The task is to find, among 11 crystals of space group I4/mmm, one with a Debye temperature of 718.95 K within 20.00 K. Each candidate is calculated in turn with r2SCAN in the unnamed code. Earlier calculations give the following values of mean nearest-neighbour distance for the candidates.

```
candidate    mean nearest-neighbour distance (Å)
HfTi2C3                                    2.149
Na4MgTe2Cl2                                2.770
WSi2                                       2.590
TiW2                                       2.711
LiPt8                                      2.699
Rb5Ca2As3                                  3.380
TaW2                                       2.754
Al2NiPt5                                   2.704
NbAl3                                      2.711
Sc3In2N5                                   2.249
NbSi2                                      2.680
```

To choose the next candidate, use the trend seen earlier for crystals of space group I4/mmm: those with a larger mean nearest-neighbour distance mostly have a lower Debye temperature.

The search begins with Rb5Ca2As3, which gives 195.57 K. That is too low, so a crystal with a smaller mean nearest-neighbour distance comes next: WSi2, with a mean nearest-neighbour distance of 2.590 Å. It gives 633.06 K. To bring the value up, Sc3In2N5 is taken next, since its mean nearest-neighbour distance is smaller (2.249 Å). The result is 675.82 K. Too low. Next is HfTi2C3, chosen for its smaller mean nearest-neighbour distance of 2.149 Å, and it gives 724.30 K. Since this result meets the target within the tolerance, this crystal is the answer.